The aim was a mean nearest-neighbour distance of 2.3308 Å for Hf2SiC (Pmmn), with a tolerance of 0.0020 Å, reached by varying the pressure. All runs were done in VASP at the r2SCAN level. Runs were available for 0, 3, 6 and 12 GPa, and only for these.

The search began at 0 GPa, which gave 2.3423 Å.

3 GPa was run next and gave 2.3315 Å. It lay on the side indicated by physics, since pressure usually brings the atoms closer together and the value so far had been too high.

Since this met the target within the tolerance, the search was complete after two runs.